**Search among crystals of space group Amm2 for a target density**

This section searches 14 crystals of space group Amm2 for a density of 8.381 g/cm³ ± 0.200 g/cm³. Calculations use SevenNet-l3i5 in SevenNet 0.13.0, one candidate at a time.

Mean atomic mass of the candidates, known in advance:

```json
[
  {"candidate": "WSnO5", "mean atomic mass (u)": 55},
  {"candidate": "Ba3SrZr2O8", "mean atomic mass (u)": 58},
  {"candidate": "BaSrRu2O6", "mean atomic mass (u)": 52},
  {"candidate": "MnFeNi9Pt", "mean atomic mass (u)": 70},
  {"candidate": "K2NbSbO6", "mean atomic mass (u)": 39},
  {"candidate": "ZrSiGe2O8", "mean atomic mass (u)": 33},
  {"candidate": "Zr5HfTi4Si6", "mean atomic mass (u)": 62},
  {"candidate": "Cu5AgPb2", "mean atomic mass (u)": 105},
  {"candidate": "Ni3Pt2RuSi3", "mean atomic mass (u)": 84},
  {"candidate": "VNi2Pd3Si3", "mean atomic mass (u)": 64},
  {"candidate": "Zn4Se3O", "mean atomic mass (u)": 64},
  {"candidate": "Mn3FeRu2As3", "mean atomic mass (u)": 72},
  {"candidate": "ZrHf2NbO8", "mean atomic mass (u)": 56},
  {"candidate": "TiPbSO2", "mean atomic mass (u)": 64}
]
```

Trend used for selection, valid for crystals of space group Amm2: a higher mean atomic mass usually goes with a higher density, according to earlier results. The search starts with Ba3SrZr2O8, which gives 5.595 g/cm³. Since the value is below the target, Mn3FeRu2As3 is chosen for its higher mean atomic mass (72 u). Result: 8.392 g/cm³. This crystal is the one that was looked for.